This search looks among 11 sheets that contain iodine for one with an ionisation energy of 6.707 eV, within 0.060 eV. Candidates are calculated one by one with PBEsol in GPAW. Earlier calculations report the mean nearest-neighbour distance for all candidates. The values are collected in the following table.

| candidate | mean nearest-neighbour distance (Å) |
|---|---|
| NiI2 | 2.69 |
| CdGeI6 | 2.78 |
| BiI3 | 3.07 |
| AsI3 | 2.85 |
| BiSbI6 | 3.02 |
| ZnSnI2Br4 | 2.66 |
| CuTe2I | 2.54 |
| GeI2 | 2.98 |
| CaI2 | 3.11 |
| GeSnPI | 2.63 |
| SbI3 | 3.01 |

Earlier results for sheets that contain iodine show a trend. Those with a larger mean nearest-neighbour distance mostly have a higher ionisation energy. We use this to guide the choice.

The first candidate is GeSnPI. Its ionisation energy comes out at 5.139 eV. Since the value is too low, we move to a larger mean nearest-neighbour distance. The candidate is CaI2 (3.11 Å), which gives 6.680 eV. This crystal is the one we looked for. The search ends here.